### Finding the biaxial strain in the (0001) plane that gives TaNb3Co8 (R3m) a chosen density of states near the Fermi level

The aim is to find the biaxial strain in the (0001) plane for which TaNb3Co8 (R3m) has a density of states near the Fermi level of 1.45 states/eV per atom, with a tolerance of 0.01 states/eV per atom. Each run is a calculation with PBEsol in the unnamed plane-wave code. Results can be looked up for the settings -3, -1.5, 0, +1.5 and +3 %, but not for any intermediate setting.

We start at 0 %, which gives 1.48 states/eV per atom. Too high. Since one point says nothing about the direction, we make a second run at -3 %, which gives 1.42 states/eV per atom. Drawing a straight line through the last two results, we expect the target at about -1.5 %. The run at -1.5 %, the nearest setting we can use, gives 1.45 states/eV per atom. Since this is within the tolerance, the search is complete.

For reference, all of these runs are collected in the following table, in the order they were carried out.

```
strain (%)  DOS within 0.4 eV of the Fermi level (states/eV per atom)
0                                                                1.48
-3                                                               1.42
-1.5                                                             1.45
```